The question here is the biaxial strain in the (100) plane at which AlGaAsP (Pmm2) attains a band gap of 1.79 eV, within 0.01 eV, and it is answered by calculations with HSE06 in VASP 6.6.1. The crystal structures had been relaxed with PBEsol before these calculations. Runs could be performed at 0, +0.75, +1.5 and +2.25 % and at no other settings.

The first run, at 0 %, gives 1.90 eV. With the first run placed at the extreme end of the range and its result too high, the search could only move in one direction. +0.75 % was therefore tried next, giving 1.85 eV. On a straight line through the two latest results, the target falls at about +1.65 %, and the run at +1.5 %, the nearest available setting, gives 1.79 eV. The result falls within the tolerance, which concluded the search.

In the table that follows, the runs discussed above are given in chronological order.

| strain (%) | band gap (eV) |
|---|---|
| 0 | 1.90 |
| 0.75 | 1.85 |
| 1.5 | 1.79 |